Calculations with PBE in PySCF are used to find the pressure at which the minimum direct gap of GaN (wurtzite) matches 2.185 eV, with a tolerance of 0.020 eV. Structural relaxation had been carried out beforehand with PBEsol, and the resulting structures were used without further change. Runs were possible at 0, 4, 8 and 12 GPa only, and the discussion below is confined to these settings.

Beginning at 0 GPa, the first run returns 1.926 eV. An extreme setting was chosen for the first run, and the result falls short of the target. Consequently the search is confined to one side of the range. The next run, at 4 GPa, returns 2.063 eV. The straight line defined by the last two results crosses the target at roughly 7.6 GPa. The run at 8 GPa, the nearest setting, gives 2.190 eV. This lies within the tolerance, and the search therefore ends after three runs.

In summary, the complete sequence of runs is set out in the following table.

| pressure (GPa) | minimum direct gap (eV) |
|---|---|
| 0 | 1.926 |
| 4 | 2.063 |
| 8 | 2.190 |